Which of 13 single layers has a work function of 4.49 eV, within 0.07 eV? You calculate the work function for one candidate at a time with PBE in GPAW. We start from known values. The next table gives the mean nearest-neighbour distance of each candidate from earlier work.

| candidate | mean nearest-neighbour distance (Å) |
|---|---|
| In4Te2Se3S | 2.7564 |
| Hf2VSe6 | 2.6075 |
| ZrTiBi2Br2 | 2.7597 |
| ZrTe2 | 2.9112 |
| HfWSe4 | 2.5920 |
| VSbSe4 | 2.5689 |
| Nb5S8 | 2.4734 |
| Hf4Te4SeS3 | 2.6781 |
| ZrHfAs2Br2 | 2.6896 |
| NbMoS4 | 2.4376 |
| Nb2MoSnS8 | 2.4619 |
| ZrWS4 | 2.4592 |
| TaIrTe4 | 2.7080 |

For single layers, previous calculations show that mean nearest-neighbour distance and work function mostly move in opposite directions. A larger mean nearest-neighbour distance thus points to a smaller work function, and we choose accordingly.

1. Nb2MoSnS8 comes first, with a work function of 5.92 eV.
2. To bring the value down, you take ZrTiBi2Br2, with a larger mean nearest-neighbour distance (2.7597 Å), and obtain 4.39 eV.
3. A straight line through the two latest results reaches the target at a mean nearest-neighbour distance of about 2.7402 Å. The best match left is In4Te2Se3S (2.7564 Å), and it yields 5.39 eV.

None of the untried candidates has a mean nearest-neighbour distance between 2.7564 Å and 2.7597 Å, the range that the results and the search rule point to. The search therefore ends without a match after three runs. The closest value comes from ZrTiBi2Br2: 4.39 eV.